The aim here is to find the share of Ca replaced by Li at which the density of states near the Fermi level of Ca (fcc) reaches 0.78 states/eV per atom, within 0.03 states/eV per atom. Calculations with PBEsol in Quantum ESPRESSO 7.5 provide the answer. Because runs can only be performed at 0, 25, 50, 75 and 100 %, the question comes down to choosing among these settings.

To begin with, a run at 0 % gives 1.17 states/eV per atom. The search began at the edge of the range, where the result turned out too high. That narrowed the options to settings on one side only, and the following run, with 25 %, gives 1.03 states/eV per atom. A straight line through the last two runs reaches the target at about 70 %. The nearest available setting is 75 %, which gives 0.76 states/eV per atom. The result sits close enough to the target to count as a hit, and the search finishes after three runs.